Finding a target minimum direct gap among sheets that contain germanium

Candidates: 11 sheets that contain germanium. Target: a minimum direct gap of 0.5 eV, within 0.1 eV. Method rev-vdW-DF2, code CP2K, one candidate per run.

From earlier calculations, the mean nearest-neighbour distance values are as follows.

```
candidate           form  mean nearest-neighbour distance (Å)
GeSb2Te3Se  single layer                                2.960
GeSnS4          3 layers                                2.296
GeTe        single layer                                2.762
ScGeBiTe4   single layer                                2.991
GeBi2Te3Se  single layer                                3.010
InGeSbSe4   single layer                                2.743
GeS             2 layers                                2.460
GeSn2Se6    single layer                                2.656
GeBiSbS4        2 layers                                2.743
GeBiSbTe4       2 layers                                3.059
SiGeCS      single layer                                1.980
```

Trend from earlier results, limited to sheets that contain germanium: larger mean nearest-neighbour distance, mostly smaller minimum direct gap. Candidates are picked accordingly.

1. For SiGeCS, the first candidate, the minimum direct gap comes out as 1.4 eV.
2. The result exceeds the target. Next is a crystal with a larger mean nearest-neighbour distance, GeSb2Te3Se (2.960 Å), which gives 0.8 eV.
3. Since the value is above the target, a candidate with a larger mean nearest-neighbour distance follows: GeBiSbTe4, at 3.059 Å. Result: 0.5 eV.

This is the crystal sought, and the search ends.